Calculations with LDA in GPAW 26.7.0 were used to find the strain along [0001] under uniaxial stress at which the minimum direct gap of GaInSeS (P-6m2) came to 0.44 eV, to within 0.01 eV. Runs were available for -3, -2, -1 and 0 %, and only for these.

A first run was made at -3 %. It gave 0.36 eV.

Next came -2 %, which gave 0.44 eV. It was chosen because the first run, made at an extreme setting, had given a value that was too low, leaving settings on one side only. With this the target of 0.44 eV was met within the tolerance, and the search stopped.